Search for a given band gap among crystals that contain gallium

The target is a band gap of 0.6 eV, within 0.1 eV, among 9 crystals that contain gallium. Each candidate is calculated in turn with r2SCAN, using the unnamed code. From earlier calculations, the mean nearest-neighbour distance of every candidate is already known:

| candidate | structure | mean nearest-neighbour distance (Å) |
|---|---|---|
| Ga2In3As3P2 | R3m | 2.4970 |
| Al2Ga2SnO8 | C2/m | 1.8394 |
| AlGa3Bi3P | Pmm2 | 2.6243 |
| Ga3InO6 | R3 | 1.9495 |
| Nb2GaC | P6_3/mmc | 2.3447 |
| YAlGa4N6 | Cm | 1.9393 |
| Al2GaSb2As | P3m1 | 2.5609 |
| HfZn3AlGa2 | P1 | 2.7454 |
| AlGaAu2O4 | R-3m | 1.9946 |

Within crystals that contain gallium, earlier results link a larger mean nearest-neighbour distance to a smaller band gap in most cases, which guides the choice of candidates.

A first calculation, for Ga3InO6, yields 2.9 eV. Too high a value calls for a larger mean nearest-neighbour distance. The candidate Ga2In3As3P2, with 2.4970 Å, is calculated next and gives 0.3 eV. On a straight line through the previous two results, the target falls at a mean nearest-neighbour distance of about 2.4338 Å. Next is Nb2GaC (2.3447 Å), giving 0.0 eV. Against expectation, the result for Nb2GaC moves away from the target, so mean nearest-neighbour distance is not the only influence. Since the result falls short of the target, AlGaAu2O4 follows, its mean nearest-neighbour distance being smaller at 1.9946 Å. The result is 0.5 eV. This crystal matches the target of 0.6 eV and is the one that was looked for. The search ends after four runs.